**Which thickness of a hydrogen-capped film with (001) faces gives Ge (diamond) the wanted band gap**

The question is at which thickness of a hydrogen-capped film with (001) faces the band gap of Ge (diamond) reaches 0.9 eV, within 0.1 eV. I answered it with PBE calculations in CP2K. Runs are possible only at 5.8, 10.1, 14.4 and 18.7 Å.

Run one, at 18.7 Å: 0.3 eV.

With the first run at the limit of the range giving a value that was too low, every remaining setting lies on one side of it. Next in line was 10.1 Å, which gave 0.9 eV. This lies within the tolerance of the target, which ends the search.